The pressure at which NaLiTa2Ge2O10 (C2) has a band gap of 5.486 eV (tolerance 0.010 eV) is determined from a series of HSE06@PBE calculations with GPAW 26.7.0. The calculations used structures previously relaxed with PBEsol. Calculations are available only at 0, 2, 4 and 8 GPa.

An initial calculation at 4 GPa gives 5.404 eV.
Below target, direction unknown. A second run at 2 GPa gives 5.352 eV.
By a linear estimate from the two latest runs, the target lies at about 7.2 GPa. The run is made at 8 GPa, the nearest possible setting, and gives 5.490 eV.
The deviation from the target 5.486 eV is within the tolerance, so the search stops here.